The aim was to find the strain along the line at right angles to a shortest lattice vector under uniaxial stress for which WS2 (single layer) has a band gap of 2.105 eV, to a tolerance of 0.010 eV. Calculations were carried out with GFN1-xTB in tblite 0.8.0. Runs are available at 0, +0.8, +1.6 and +3.2 % and at no other settings.

An initial calculation at 0 % returned 2.159 eV. An extreme setting was used for the first run, and its value exceeded the target. The remaining candidates therefore all lay to one side of it. Moving to +0.8 % gave 2.104 eV. The result is within the tolerance, and no further runs were needed. In total the search took two runs.